# How the maximum zone-centre vibration frequency of AlP (zinc blende) depends on share of P replaced by Sb: status of the search

For AlP (zinc blende), I want to know at which share of P replaced by Sb the maximum zone-centre vibration frequency equals 434.30 cm⁻¹ to within 5.00 cm⁻¹. I run VASP with PBEsol at a series of settings to find out. I can only run calculations at the following settings: 0, 25, 50, 75 and 100 %.

At 75 % I get 362.88 cm⁻¹.

That is too low, but from one run I cannot yet say which way the setting should change. A second run at 50 % gives 383.61 cm⁻¹.

The direction was right, but the step was too short. The next run, further on at 25 %, gives 403.74 cm⁻¹.

The change was in the right direction but too small. At 0 %, further along, the result is 434.06 cm⁻¹.

This is within the tolerance, so I stopped the search after four runs.